# Which strain along [001] under uniaxial stress brings the mean nearest-neighbour distance of AlRu (CsCl type) to a set value

The question is which strain along [001] under uniaxial stress gives AlRu (CsCl type) a mean nearest-neighbour distance of 2.5826 Å, to within 0.0005 Å, and it is answered by PBEsol calculations in VASP. Calculations are available only at -1.6, -0.8, 0, +0.8 and +1.6 %, so the answer has to be chosen from among these settings.

A first calculation at +0.8 % yields 2.5798 Å. As the value we have is too low, we use the fact that stretching a crystal usually moves its atoms apart to decide where to go next. This points to +1.6 %, for which the calculation gives 2.5826 Å. This meets the target of 2.5826 Å within the tolerance, which ends the search.